We want the band gap of Ga2O3 (R-3c) to be 2.655 eV, give or take 0.008 eV. The setting we change is the strain along [0001] under uniaxial stress. Each run is a PBEsol calculation in Quantum ESPRESSO 7.5. Keep the available settings in mind. They are -2, -1, 0, +1 and +2 %, and nothing in between.

The first try is at 0 %, and it gives 2.701 eV.

This is above the target. One point alone shows no direction, so we add a run at -1 %. It gives 2.737 eV.

A straight line through the last two points meets the target at roughly +1.3 %. So we try +1 % next. The result is 2.654 eV.

That falls within the tolerance. We are done after three runs.